The question is at what pressure the change in volume per atom of CaHfO3 (cubic perovskite) equals -4.384 %, give or take 0.200 %. Each run is a PBE calculation in GPAW. Calculations can be done at 2, 4, 6 and 8 GPa and at no other setting.

Run one is at 2 GPa and yields -1.169 %. We started at the end of the range, and the result came out too high. That leaves settings on one side only. Next is 6 GPa, which gives -3.308 %. A straight line through the last two runs reaches the target at about 8.0 GPa. The nearest available setting is 8 GPa, which gives -4.293 %. Close enough to the target of -4.384 %. The search ends after three runs.

Every calculation mentioned above appears below, in running order.

| pressure (GPa) | change in volume (%) |
|---|---|
| 2 | -1.169 |
| 6 | -3.308 |
| 8 | -4.293 |